Which of 14 lead-doped crystals has a substitution energy of 3.81 eV, within 0.30 eV? The substitution energy is calculated for one candidate at a time with r2SCAN in the unnamed plane-wave code.

From earlier calculations, the distance to the site's neighbours of every candidate is already known, as listed below.

```
candidate,crystal structure,defect,mean distance to neighbours (Å)
Sc6In2O,Fm-3m,"Pb-doped, cell of 36 atoms",3.1928
GaInSbAs,Pmm2,"Pb-doped, cell of 32 atoms",2.8723
Al2CoAg,P4/mmm,"Pb-doped, cell of 32 atoms",2.6564
FeCo2Si,Heusler,"Pb-doped, cell of 32 atoms",2.5672
Ti3In,P6_3/mmc,"Pb-doped, cell of 24 atoms",2.9671
Lu3GaO6,R-3,"Pb-doped, cell of 40 atoms",2.2702
Ga2Te5,I4/m,"Pb-doped, cell of 56 atoms",2.9959
Ta2Si,I4/mcm,"Pb-doped, cell of 24 atoms",3.0730
Al2GaCo3,P4/mmm,"Pb-doped, cell of 24 atoms",2.5770
ScB3O6,C2,"Pb-doped, cell of 40 atoms",2.3357
Ga2Ag2TeSe3,Fmm2,"Pb-doped, cell of 32 atoms",2.9728
ZnSe,wurtzite,"Pb-doped, cell of 36 atoms",2.8641
CdP2,Pna2_1,"Pb-doped, cell of 24 atoms",2.5936
AlGaB4N6,Cm,"Pb-doped, cell of 72 atoms",2.0953
```

In earlier results for lead-doped crystals, those with a larger distance to the site's neighbours were mostly the ones with a lower substitution energy. This is used to pick the next candidate.

1. The first candidate is Pb-doped Ga2Ag2TeSe3, with a substitution energy of 1.05 eV.
2. This is too low, so a crystal with a smaller distance to the site's neighbours comes next: Pb-doped Al2CoAg, whose distance to the site's neighbours is 2.6564 Å. It gives 2.56 eV.
3. Next is Pb-doped ScB3O6, with a distance to the site's neighbours of 2.3357 Å, closest among the remaining candidates to the estimate of 2.3945 Å from a straight line through the last two results. It gives 7.62 eV.
4. Linear estimate from the last two results: a distance to the site's neighbours of about 2.5772 Å. Nearest among those left is Pb-doped Al2GaCo3 with 2.5770 Å. Its result is 2.89 eV.
5. The last two results, joined by a straight line, point to a distance to the site's neighbours of about 2.5301 Å. Taking Pb-doped FeCo2Si (2.5672 Å), the closest remaining, gives 3.58 eV.

That is close enough to 3.81 eV, so the search stops after five runs.